Finding the biaxial strain in the (111) plane that gives BP (zinc blende) a chosen band gap

We look for the biaxial strain in the (111) plane at which the band gap of BP (zinc blende) reaches 1.677 eV, within 0.040 eV, using G0W0@PBEsol in VASP 6.6.1. The structures had been relaxed beforehand with PBEsol. We can run at -4.5, -3, -1.5 and 0 % only.

Starting at 0 %, the calculation yields 1.898 eV. Because the first run already sat at one end of the range and came out too high, the search can only move to one side. With -1.5 %, the result is 1.768 eV. Linearly, the last two runs point to about -2.6 %. Running at -3 %, the nearest available, yields 1.563 eV. Neither -3 % nor -1.5 %, which are neighbours among the available settings, gives a result within the tolerance, although 1.677 eV lies between the two. Of these, -1.5 % is closer, with 1.768 eV. A linear estimate places the target near -2.2 %.